Finding the biaxial strain in the (001) plane that gives SnPb4Se5 (I4/mmm) a wanted volume per atom

I ask at which biaxial strain in the (001) plane the volume per atom of SnPb4Se5 (I4/mmm) reaches 27.209 Å³, within 0.200 Å³, and answer it with PBEsol calculations in VASP. For this question I am restricted to runs at -3, -1.5, 0, +1.5 and +3 %.

Beginning with 0 %, I get 27.976 Å³.

I next try -1.5 %, because the current value is too high and stretching a crystal usually gives it more volume. The run gives 27.209 Å³.

With this value inside the tolerance, the search is complete after two runs.